Using the unnamed code with PBEsol, we search for the biaxial strain in the plane normal to [001] giving KH (NiAs type) a volume per atom of 20.01 Å³, within 0.20 Å³. Only the settings -4.74, -3.17, -3.05, -1.06, 0 and +3.8 % are available for runs.

The first run, at 0 %, gives 21.96 Å³.

It is known that stretching a crystal usually gives it more volume. As the current value is too high, the search moves to -3.17 % and obtains 20.67 Å³.

Linearly, the last two runs point to about -4.79 %. Running at -4.74 %, the nearest available, yields 20.06 Å³.

That is close enough to the target of 20.01 Å³, and the search stops here.